**Finding the thickness of a film with (100) faces that gives NbVN2 (Imm2) a target density of states near the Fermi level**

The aim is to find the thickness of a film with (100) faces at which NbVN2 (Imm2) has a density of states near the Fermi level of 0.64 states/eV per atom (tolerance 0.01 states/eV per atom). Calculations were run with PBE in SIESTA. Structures were taken as relaxed with PBEsol prior to the calculations reported here. The available settings are limited to 4.3, 5.7, 7.1 and 8.5 Å.

A first calculation at 4.3 Å returns 0.82 states/eV per atom. The first run used a setting at one end of the available range, and its value was too high. Only settings on one side therefore remain, and the next is 7.1 Å, which gives 0.69 states/eV per atom. That moved towards the target without reaching it. Going further, to 8.5 Å, yields 0.65 states/eV per atom. This is within the tolerance of the target, so the search ends here.